For LuNbSi2O8 (I-4m2), the minimum direct gap depends on the biaxial strain in the (001) plane. We look for the setting that gives 4.920 eV, within 0.020 eV, using HSE06@PBE in GPAW 26.7.0. These results rest on structures relaxed with PBEsol, which is another method than the one used here. Only a fixed set of settings can be run: -3, 0, +1.5 and +3 %.

The search begins at 0 %, and this run gives 5.165 eV. We are above the target so far. To learn which way to go, we calculate at +3 % as well, which gives 4.927 eV. We are now within the tolerance, and the search is complete.